Search over strain along [001] under uniaxial stress for a target density of MnFeNi2 (Pmmm)

Task: find the strain along [001] under uniaxial stress at which MnFeNi2 (Pmmm) has a density of 8.304 g/cm³ ± 0.010 g/cm³, using PET-OMat-S in UPET. Only -3.6, -2.4, -1.2 and 0 % are available as settings for the runs.

The run at 0 % comes first and returns 8.087 g/cm³.

The current result is too low. Because stretching a crystal usually lowers its density, the step goes to -1.2 %. It gives 8.136 g/cm³.

The step was in the right direction but fell short. Continuing to -3.6 % gives 8.299 g/cm³.

The result is close enough to 8.304 g/cm³, and the search ends here.

Below are the runs described above, in order of execution.

```
strain (%),density (g/cm³)
0,8.087
-1.2,8.136
-3.6,8.299
```